Candidates: 15 crystals of space group Pmm2 that contain oxygen. The lattice parameter a of each is calculated in turn with rVV10 in the unnamed code until one reaches 4.0732 Å within 0.0400 Å.

The mean atomic mass of each candidate is already known and is listed below.

```
candidate   mean atomic mass (u)
Cr3InCl4O4                  39.7
Ca2TaBiO6                   56.6
SnPbO2                      89.5
TaSn2BiO6                   72.3
HfTi2GeO8                   39.6
LaNbPb2O6                   74.2
Ca2NbBiO6                   47.8
HfTa2GeO8                   61.8
Sr2TaBiO6                   66.1
TaPb2BiO6                   90.0
Ba2TaBiO6                   76.1
TiTaMo2O8                   45.7
ZnSn3O4                     60.7
Sr2NbBiO6                   57.3
HfSi2GeO8                   36.3
```

Among crystals of space group Pmm2 that contain oxygen, mean atomic mass and lattice parameter a mostly rise together in earlier results: a higher mean atomic mass goes with a larger lattice parameter a. The search uses this.

1. First run: Sr2NbBiO6, giving 4.0236 Å.
2. Since the value falls short of the target, ZnSn3O4 is chosen next for its higher mean atomic mass of 60.7 u. Result: 3.8889 Å.
3. The value for ZnSn3O4 is further from the target than before, which the rule of thumb does not predict. Other factors besides the mean atomic mass apply, and the search proceeds. Since the value falls short of the target, Sr2TaBiO6 is chosen next for its higher mean atomic mass of 66.1 u. Result: 4.0014 Å.
4. A straight line through the last two results places the target at a mean atomic mass of about 69.5 u. Of the remaining candidates, TaSn2BiO6 is nearest, at 72.3 u, and gives 3.9244 Å.
5. Contrary to expectation, the result for TaSn2BiO6 moved away from the target. This shows that the mean atomic mass does not account for everything. The search continues from here. Since the value falls short of the target, Ba2TaBiO6 is chosen next for its higher mean atomic mass of 76.1 u. Result: 4.0930 Å.

The target of 4.0732 Å is met by this crystal, and the search stops here.